Biaxial strain in the (001) plane as a means of setting the density of BP (zinc blende)

At which biaxial strain in the (001) plane does the density of BP (zinc blende) reach 2.88 g/cm³, within 0.01 g/cm³? This was determined by PW91 calculations in GPAW 26.7.0. Runs can be carried out at 0, +0.8, +1.6 and +2.4 % and at no other settings.

A first calculation at 0 % gives a value of 2.95 g/cm³. The result up to this point is too high. Given that stretching a crystal usually lowers its density, the setting +1.6 % is taken next, and it gives 2.88 g/cm³. This value meets the target within the tolerance, and the search is therefore complete.